The aim is to find which of 8 crystals of space group I4/mmm that contain aluminium has a product of resistivity and mean free path of 21.647 ×10⁻¹⁶ Ω m², within 0.600 ×10⁻¹⁶ Ω m². The product of resistivity and mean free path is calculated for one candidate at a time with PBE in GPAW 26.7.0.

Earlier calculations give the volume per atom for every candidate, as shown in the following table.

| candidate | volume per atom (Å³) |
|---|---|
| HfAl3 | 17.4 |
| TiTaAl2 | 16.4 |
| Al3Ni | 14.3 |
| Al3Cu | 15.2 |
| NbAl3 | 16.0 |
| TiAl2W | 15.6 |
| LaAl4 | 21.4 |
| SrAl4 | 22.4 |

To steer the search, the trend from earlier results for crystals of space group I4/mmm that contain aluminium is used. Where the volume per atom is larger, the product of resistivity and mean free path is mostly larger as well.

For the first candidate, HfAl3, the product of resistivity and mean free path comes out as 15.301 ×10⁻¹⁶ Ω m². To bring the value up, LaAl4 is calculated next, with a larger volume per atom of 21.4 Å³. It yields 12.828 ×10⁻¹⁶ Ω m². The rule of thumb fails for LaAl4, whose result lies further from the target. The volume per atom is thus not decisive on its own, and further candidates are calculated. Since the value is below the target, a crystal with a larger volume per atom is chosen next. This is SrAl4 (22.4 Å³), which gives 22.041 ×10⁻¹⁶ Ω m². With this result the target of 21.647 ×10⁻¹⁶ Ω m² is met, and the search stops after three runs.